Goal: find the pressure at which the volume per atom of Fe2SeS (P-6m2) reaches 12.29 Å³, within 0.02 Å³. Calculations with PET-OMAD-S in UPET 0.3.1. The grid of settings is fixed at 0, 2, 4 and 6 GPa, so every run has to use one of these.

Starting at 0 GPa: 12.71 Å³. Current result: too high. Because pressure lowers the volume per atom, 2 GPa is the setting to try next. The run gives 12.56 Å³. A straight line through the last two runs reaches the target near 5.6 GPa. Nearest available setting 6 GPa gives 12.29 Å³. The target is met within tolerance after three runs. No further runs.